# Search over biaxial strain in the (100) plane for a chosen band gap of LaClO (P4/nmm)

This section looks for the biaxial strain in the (100) plane that gives LaClO (P4/nmm) a band gap of 6.56 eV, within 0.01 eV. All runs use HSE06@PBE in GPAW. Before these calculations, all structures were relaxed with PBE. Calculations are available only at 0, +1.5, +3 and +4.5 %.

The first run is at 0 %. It gives 6.39 eV. A value that is too low came from the first run. That run used a setting at the end of the range. The remaining candidates all lie on one side. +1.5 % comes next. The result is 6.48 eV. The straight line through the last two points gives +2.8 %. The nearest possible setting is +3 %. There the value is 6.56 eV. This value is close enough to the target. The search is complete.

For reference, the following table gives every run in the order in which it was made.

```json
[
  {"strain (%)": 0, "band gap (eV)": 6.39},
  {"strain (%)": 1.5, "band gap (eV)": 6.48},
  {"strain (%)": 3, "band gap (eV)": 6.56}
]
```